Screening of crystals of space group Amm2 for a target longitudinal speed of sound

The objective was a longitudinal speed of sound of 5.3 km/s, within 0.2 km/s, from one of 15 crystals of space group Amm2. Candidates were calculated one after another in UPET with PET-OMat-S.

The mean atomic mass was known for each candidate in advance:

| candidate | mean atomic mass (u) |
|---|---|
| TiVSi4 | 35.2 |
| Mn3FeCo4B4 | 41.6 |
| Ti3AlCoNiRh2 | 61.8 |
| MgCo3O4 | 33.1 |
| Na6SbPTe8 | 82.0 |
| Al2In2SbP3 | 62.3 |
| Al2Ga2AsP3 | 45.2 |
| Fe2Ni4PdPt | 81.0 |
| Hg4TeSeS2 | 134.1 |
| Ti3WSi8 | 46.0 |
| MnFeNi9Pd | 62.1 |
| Co9Rh | 63.3 |
| Cu5RhMo2 | 76.6 |
| ZrFe2WO8 | 42.9 |
| CoPd5Si2Ge | 80.0 |

Earlier results for crystals of space group Amm2 showed that those with a higher mean atomic mass mostly had a lower longitudinal speed of sound. This trend was used to choose the next candidate.

The first candidate was Hg4TeSeS2, with a longitudinal speed of sound of 2.9 km/s.

Since the value fell short of the target, Na6SbPTe8 was chosen for its lower mean atomic mass of 82.0 u. The result was 2.4 km/s.

Against expectation from the mean atomic mass, the result for Na6SbPTe8 moved away from the target. The search was continued. With the result too low, the search moved to a lower mean atomic mass: MgCo3O4 (33.1 u), which gave 5.9 km/s.

A straight line through the last two results put the target at a mean atomic mass of about 41.5 u. Of the remaining candidates, Mn3FeCo4B4 came nearest (41.6 u) and gave 6.9 km/s.

Mn3FeCo4B4 did not follow the rule of thumb: its result moved away from the target. The mean atomic mass alone was therefore not decisive, and further candidates were calculated. With the result too high, the search moved to a higher mean atomic mass: Cu5RhMo2 (76.6 u), which gave 4.9 km/s.

The last two results, joined by a straight line, indicated a mean atomic mass of roughly 69.6 u. The next candidate was Co9Rh (63.3 u), giving 5.3 km/s.

This crystal satisfied the criterion, and the search was closed.